Goal for Zr2SiGeO8 (I-4): find the biaxial strain in the (100) plane that gives a strain normal to the plane of -0.95 %, to within 0.20 %. Runs are done in VASP 6.6.1 at the PBE level. We can set up runs at -2, -1, +1 and +2 % and at no other setting.

First run at +2 %: -1.62 %.

Current value too low. As a crystal that is stretched in a plane usually gets thinner across it, +1 % is the setting to try now. It gives -0.82 %.

Close enough to -0.95 %. Stopped after two runs.